### A screen of crystals of space group P-3m1 for a given volume per atom

Target: a volume per atom of 28.600 Å³ ± 0.700 Å³, sought among 14 crystals of space group P-3m1. Each candidate is a separate vdW-DF3-opt1 calculation in Quantum ESPRESSO 7.5.

Known values of mean atomic mass for all candidates:

```
candidate,mean atomic mass (u)
Sb2S3,68
Al3CoNi2,43
Ba3HfSn2O9,65
Al2InNi3,57
Ti2Nb4C3,56
In2Ge2Te5,113
Zr2Nb4C3,66
TiTa,114
Sb2Se3,96
Nb4V2C3,57
Al3Ni2Rh,50
Ba3ZrSn2O9,59
Sb2Te3,125
Ge2Sb2Te5,114
```

The choice was guided by earlier results for crystals of space group P-3m1: where the mean atomic mass is higher, the volume per atom is mostly larger as well.

Al3CoNi2 is calculated first and gives 11.699 Å³.

The value is below the target, so In2Ge2Te5 is chosen for its higher mean atomic mass of 113 u. Its result is 28.791 Å³.

This crystal meets the target within the tolerance, and the search finished after two runs.